The strain along [110] under uniaxial stress that gives SrC2 (I4/mmm) a chosen band gap

At which strain along [110] under uniaxial stress does SrC2 (I4/mmm) have a band gap of 1.25 eV, to within 0.01 eV? We address this with PBEsol+D4 calculations in the unnamed code. The set of possible settings was limited to -3, -1.5, 0, +1.5 and +3 %.

The starting point is 0 %. It gives 1.36 eV.

The value is too high. A single run cannot show the trend, so we also run at -3 %. That gives 1.26 eV.

The result is within the tolerance. No further runs are needed.